## Finding the strain along [100] under uniaxial stress that gives Ti3TaSi4 (Pmmm) the wanted volume per atom

The goal is a volume per atom of 14.44 Å³ for Ti3TaSi4 (Pmmm), within 0.01 Å³. We vary the strain along [100] under uniaxial stress and calculate each setting with PBEsol in VASP. We can run the calculations only at -3, -1.5, 0, +1.5 and +3 %.

Our first run uses +1.5 % and returns 14.55 Å³. With the value too high, we turn to −1.5 %, because stretching a crystal usually gives it more volume. This run gives 14.41 Å³.

We take 0 % next, as the target lies between the values at −1.5 % and +1.5 %. This run gives 14.48 Å³. Our runs at −1.5 % and 0 % enclose 14.44 Å³, but both miss it by more than the tolerance, and no setting lies between them. We therefore report −1.5 % as the closest, with 14.41 Å³. A linear estimate places 14.44 Å³ at about −0.9 %.

The table gives the full list of runs in the order in which they were made.

```
strain (%)  volume per atom (Å³)
1.5                        14.55
−1.5                       14.41
0                          14.48
```